The density of states near the Fermi level was to come to 0.43 states/eV per atom, within 0.02 states/eV per atom, for one of 12 crystals of three elements. The candidates were calculated singly with PBEsol+D3 in GPAW. Before these calculations, the structures had been relaxed with PBE. Each candidate's mean atomic mass, known beforehand, is given in the table below.

| candidate | structure | mean atomic mass (u) |
|---|---|---|
| LiBiS3 | R-3c | 62.42 |
| InCuO2 | P4mm | 52.59 |
| SrZn2Si2 | Imm2 | 54.91 |
| Ga4AsN3 | Pmm2 | 49.48 |
| LaZn2Si2 | Imm2 | 65.17 |
| Cu2AgSn | P4/mmm | 88.42 |
| Cu3AuSn4 | P2/m | 107.81 |
| Si3GeC6 | Cm | 22.90 |
| InAgO2 | P4/mmm | 63.67 |
| LiBiSe3 | R-3c | 90.57 |
| Zn2PbBi | Pm | 136.73 |
| GePb2C | P3m1 | 124.76 |

Among crystals of three elements, earlier results had shown that the density of states near the Fermi level was mostly higher where the mean atomic mass was higher. The candidates were picked with this in mind.

The search began with LaZn2Si2, which gave 0.28 states/eV per atom. The result was too low. Next came Cu2AgSn, with a higher mean atomic mass of 88.42 u, which gave 0.31 states/eV per atom. The value was below the target. A higher mean atomic mass was needed, and Cu3AuSn4, at 107.81 u, gave 0.35 states/eV per atom. Being too low, the result pointed to a higher mean atomic mass. GePb2C (124.76 u) was calculated next and gave 0.42 states/eV per atom. The crystal sought had been found, after four runs.